The aim is to find the biaxial strain in the (001) plane at which the mean nearest-neighbour distance of HfTi2TaO8 (Pmmm) comes to 2.018 Å, within 0.001 Å, using CHGNet 0.3.0 calculations in the chgnet package. Calculations can be carried out only at the following settings: -1, -0.5, 0, +0.5 and +1 %.

Starting at 0 %, the result is 2.007 Å. It is known that stretching a crystal usually moves its atoms apart. With the current value too low, the search moves to +1 %, and the run returns 2.018 Å. That result lies within the tolerance, so the search stops here after two runs.